Among 13 crystals of space group P4/mmm, one with a density of 8.9 g/cm³, within 0.2 g/cm³, was sought. Each candidate was calculated in turn with PBEsol in GPAW. The table below gives the known mean atomic mass of each candidate.

| candidate | mean atomic mass (u) |
|---|---|
| NbV3 | 61.43 |
| CoNiGe2 | 65.72 |
| KVO2 | 30.51 |
| HgSnS2 | 95.86 |
| Ti2ZnPd | 66.88 |
| K2PdCl4 | 46.63 |
| TaCrN2 | 65.24 |
| CoRuSi2 | 54.04 |
| Ti3Co | 50.63 |
| MgScNO | 24.82 |
| AuSn3 | 138.28 |
| SrZrSeO2 | 57.96 |
| Ni4PtSi5 | 57.03 |

Among crystals of space group P4/mmm, a higher mean atomic mass mostly went with a higher density in earlier results, and the search made use of this.

The first calculation, for Ti2ZnPd, gave a density of 7.3 g/cm³. To raise the value, a higher mean atomic mass was needed. HgSnS2, with a mean atomic mass of 95.86 u, came next and gave 7.3 g/cm³. Since the value was too low, AuSn3 was calculated next, as its mean atomic mass of 138.28 u was higher. The result was 9.0 g/cm³. With this, the crystal matching 8.9 g/cm³ had been found, after three runs.